**Setting share of Pb replaced by Mg for a target lattice parameter a in PbSe (rock salt)**

The question is at which share of Pb replaced by Mg the lattice parameter a of PbSe (rock salt) reaches 6.03 Å, within 0.04 Å. Calculations with r2SCAN in GPAW answer it. Only the settings 0, 25, 50, 75 and 100 % are available for runs.

Run one is at 50 %. It gives 5.90 Å. The value is too low. One run gives no direction. The second run, at 75 %, yields 5.71 Å. A straight line through the two latest points reaches the target at roughly 33 %. The setting 25 % comes closest. The run there gives 6.05 Å. The tolerance is met. The search is complete after three runs.